## Target band gap for KNbO3 (Amm2): search over shear strain between [001] and [010]

The aim is to find the shear strain between [001] and [010] at which the band gap of KNbO3 (Amm2) reaches 1.875 eV, within 0.020 eV. This is determined by calculations with PBE in VASP. Calculations are available only at the following settings: 0, +1.5, +3 and +4.5 %.

The search starts at 0 %, with a result of 2.200 eV.

The first run used the extreme setting at one end of the available range, and its value was already too high. Only settings on one side of it could therefore bring the value down, and the next run used +1.5 %, which gave 2.143 eV.

The result approached the target without reaching it. The next run, at +3 %, continues in that direction and gives 2.031 eV.

A straight line through the last two runs reaches the target at about +5.1 %. The nearest available setting is +4.5 %, which gives 1.883 eV.

This lies within the tolerance of the target value, and the search ends here.